We want a strain normal to the plane of 1.52 % for Lu2Si2O7 (C2/m), within 0.30 %. The setting to change is the biaxial strain in the (100) plane. All runs are PBEsol+D3(BJ) calculations in SIESTA 5.4.2. We can only run the calculation at -3, -1.5, +1.5 and +3 %. No other settings are available.

Our first calculation is at +3 %. It yields -2.69 %. From physics we know that a crystal that is stretched in a plane usually gets thinner across it. The current value is too low, so we move to +1.5 %. The result is -1.34 %. We draw a straight line through the last two results. It meets the target near -1.7 %. We run at -1.5 %, the closest setting, and get 1.33 %. This is close enough to 1.52 %. The search ends after three runs.